Target: a minimum direct gap of 0.309 eV, within 0.050 eV. Candidates: 11 crystals of four elements. Method: optB88-vdW in VASP 6.6.1, one calculation at a time.

The table lists the volume per atom of each candidate. The values come from earlier calculations.

| candidate | volume per atom (Å³) |
|---|---|
| SnPb5TeSe5 (P3m1) | 30.23 |
| Cs2SnPbCl6 (P4/mmm) | 35.26 |
| SrAlSiH (P3m1) | 19.09 |
| Al2GaAs2P (P3m1) | 22.57 |
| GeBi3SbS7 (P3m1) | 25.19 |
| BaAlSiH (P3m1) | 21.29 |
| AlInCu2Te4 (I-4) | 29.55 |
| GeBi3SbSe7 (P3m1) | 28.06 |
| HfPbSO2 (P4/mmm) | 17.49 |
| NaLaHf2O6 (P4/mmm) | 13.72 |
| GeBi3SbTe7 (P3m1) | 33.76 |

Earlier results for crystals of four elements show a trend. Those with a larger volume per atom mostly have a smaller minimum direct gap. This guides the choice.

Al2GaAs2P is calculated first. It gives 1.197 eV.

The result is above the target. So the next pick is AlInCu2Te4, with a larger volume per atom of 29.55 Å³. It gives 0.406 eV.

Linear estimate from the last two results: a volume per atom of about 30.41 Å³. The nearest remaining candidate is SnPb5TeSe5 (30.23 Å³). Result: 0.343 eV.

This crystal matches the target 0.309 eV. The search stops after three runs.